The task is to find the pressure at which K2Sn2Se5 (C2/c) has a lattice parameter a of 11.1965 Å, within 0.0200 Å. The runs use PET-MAD-S 1.6 in UPET. Only the following settings are available: 0, 1.5, 3 and 4.5 GPa.

At 0 GPa, the first run gives 11.6762 Å. Because pressure usually shortens the lattice parameters and the current value is too high, the next setting to try is 1.5 GPa. This yields 11.5071 Å.

The last two runs define a straight line. It hits the target near 4.3 GPa. The run at 4.5 GPa, the nearest setting, gives 11.1946 Å. The target was 11.1965 Å. This result is within the tolerance, so the search ends.

The runs described so far are listed below in order.

```
pressure (GPa)    a (Å)
0               11.6762
1.5             11.5071
4.5             11.1946
```